# Selection of crystals of space group Im-3m by transverse speed of sound

The search seeks, among 15 crystals of space group Im-3m, one with a transverse speed of sound of 2.3 km/s to within 0.1 km/s, calculating each candidate in turn with PET-OMat-S in UPET 0.3.1. Known values of mean atomic mass for the candidates are as follows.

\begin{tabular}{lr}
\hline
candidate & mean atomic mass (u) \\
\hline
AlGa3Co4 & 59 \\
Zr4Ir7Ge6 & 126 \\
Sc4AlRu3 & 64 \\
Ga4FeIr3 & 114 \\
Pd3Sn7 & 115 \\
Hf4Ni7Ge6 & 92 \\
Al4CoNi3 & 43 \\
Ti4Ni7Ge6 & 61 \\
Al4NiRu3 & 59 \\
Al4Ni3Ru & 48 \\
Li4Mg3Bi & 39 \\
Ti4Ir7Ge6 & 116 \\
Zr4Pt7Ge6 & 127 \\
Al3InNi4 & 54 \\
Al4Co3Ni & 43 \\
\hline
\end{tabular}

For crystals of space group Im-3m, earlier results indicate that the transverse speed of sound mostly falls as the mean atomic mass rises: a higher mean atomic mass usually means a lower transverse speed of sound. This informs the selection. Zr4Pt7Ge6 is taken first and gives 1.4 km/s. Since the value is too low, Hf4Ni7Ge6 follows, with its lower mean atomic mass of 92 u. The result is 2.3 km/s. This crystal is therefore the one sought, and the search ends.